At which strain along [0001] under uniaxial stress does TiWN (P3m1) have a density of states near the Fermi level of 0.369 states/eV per atom, within 0.005 states/eV per atom? We answer this question with revTPSS calculations in VASP. Before these calculations, we relax the crystal structures with PBE. For this question, the available settings are -3, -1.5, 0, +1.5 and +3 %, and we cannot compute any values in between.

At 0 %, our first run yields 0.411 states/eV per atom. This is too high, and one run does not show which way to move, so we make a second run at -3 %. It gives 0.368 states/eV per atom.

The search stops here, with two runs in total, because this value matches 0.369 states/eV per atom closely enough. If we interpolate between the runs, we find that exactly 0.369 states/eV per atom lies at about -2.93 %.